This section searches 10 crystals of space group R-3m for an effective hole mass of 0.275 mₑ, with a tolerance of 0.030 mₑ. The calculations use HSE06 in VASP 6.6.1 and proceed candidate by candidate. The minimum direct gap of each candidate has been calculated before. The table that follows reports these results.

| candidate | minimum direct gap (eV) |
|---|---|
| LiScO2 | 5.4 |
| Cs2Sn2O3 | 1.7 |
| YCuS2 | 3.7 |
| MgGeN2 | 1.9 |
| AlCuS2 | 3.4 |
| Cs2Ge2O3 | 1.8 |
| Cs2Pb2O3 | 2.1 |
| ScInS2 | 2.2 |
| AlAuS2 | 3.1 |
| ScAuO2 | 3.0 |

For crystals of space group R-3m, previous results link the two properties. A larger minimum direct gap usually comes with a larger effective hole mass. This guides the choice.

1. A first calculation for ScAuO2 gives an effective hole mass of 0.397 mₑ.
2. Too high a result points to a crystal with a smaller minimum direct gap. The choice is ScInS2, with 2.2 eV. It yields 0.287 mₑ.

The result falls within the tolerance around the target. This crystal is therefore the one looked for, found after two runs.